Using r2SCAN calculations in GPAW 26.7.0, one crystal at a time, we look among 10 crystals that contain iodine for a density of states near the Fermi level of 0.363 states/eV per atom, within 0.020 states/eV per atom. We start from structures that had already been relaxed with rev-vdW-DF2. We begin with the mean atomic mass, already known for each candidate and collected in the table.

```
candidate        mean atomic mass (u)
SiSI2 (C2/m)                    78.49
WAsI (P-6m2)                   128.55
Ga2SbI (P-6m2)                  97.03
Ru2I3Cl3 (Amm2)                 86.15
WBiI (P-6m2)                   173.24
Ni2SI2O (Pmm2)                  69.87
Sb4PI (P4mm)                   107.49
ScInAsI (P-6m2)                 90.40
Al2PI (P-6m2)                   52.96
WMoP2I2 (P-6m2)                 99.26
```

The search is guided by a trend seen in earlier results for crystals that contain iodine. In these, the ones with a higher mean atomic mass mostly have a higher density of states near the Fermi level as well.

The search opens with Ru2I3Cl3, whose density of states near the Fermi level is 0.667 states/eV per atom. The value lies above the target, so the next candidate should have a lower mean atomic mass. We take Al2PI, with 52.96 u, and obtain 0.356 states/eV per atom. This crystal is therefore the one we were looking for.